ZrCu (Cmcm): finding the biaxial strain in the (100) plane that gives the wanted in-plane stress

We calculate the in-plane stress of ZrCu (Cmcm) with r2SCAN in VASP at several values of the biaxial strain in the (100) plane, and stop when it reaches 2.73 GPa within 0.50 GPa. We restrict the search to -3, -1.5, +1.5 and +3 %, since the setup allows runs at these settings only.

The first run, at -3 %, gives -4.55 GPa. The result so far is too low. Since more stretching needs more tensile stress, the search moves to -1.5 %, which gives -2.54 GPa. A straight line through the last two runs reaches the target at about +2.4 %. The nearest available setting is +3 %, and it gives 5.31 GPa. Drawing a straight line through the last two results, we expect the target at about +1.5 %. The closest setting we can use is +1.5 %, which gives 2.78 GPa. The result matches 2.73 GPa within the tolerance, and the search stops after four runs.

We list the runs from this report in the table below, keeping the order in which they were made.

```
strain (%),in-plane stress (GPa)
-3,-4.55
-1.5,-2.54
3,5.31
1.5,2.78
```